**Search among crystals that contain cadmium for a wanted longitudinal speed of sound**

Here the question is which of 13 crystals that contain cadmium reaches a longitudinal speed of sound of 4.97 km/s within 0.08 km/s, answered by calculating one candidate at a time with PET-OMat-S in UPET 0.3.1. For reference, the table below lists the volume per atom of all candidates, taken from earlier calculations.

```
candidate              volume per atom (Å³)
CdCuSb (half-Heusler)                 21.54
BeCd3O4 (I-42m)                       13.71
Zn3Cd2Te2S3 (R3m)                     26.20
CdAgAsS3 (Cc)                         23.63
Be4CdSe5 (I-4m2)                      19.48
Cd4Te2SeS (R3m)                       32.01
Cd2HgTe2Se (I-4m2)                    34.30
Li2CdSiGe2 (R3m)                      19.38
ZnCdHg4S6 (Cm)                        25.57
Cd3TeSeS (P3m1)                       30.65
Mg2CdCuO4 (Pm)                        13.23
Zn2CdHgS4 (P1)                        23.19
ZnCd9Hg2S12 (Cm)                      25.75
```

Since, for crystals that contain cadmium, a larger volume per atom has mostly been found together with a lower longitudinal speed of sound, this trend served as a guide for the choice.

To begin, Zn2CdHgS4 is taken, giving a longitudinal speed of sound of 4.20 km/s. Below target. Next is Li2CdSiGe2, chosen for its smaller volume per atom (19.38 Å³), with the result 4.23 km/s. Since the value is below the target, the next choice is Mg2CdCuO4, whose volume per atom is smaller at 13.23 Å³. The result is 5.49 km/s. From a straight line through the two most recent results, the target corresponds to a volume per atom of roughly 15.77 Å³. The nearest remaining candidate, BeCd3O4 (13.71 Å³), gives 5.01 km/s. Hence this crystal is the one being looked for, and no further candidates need to be examined.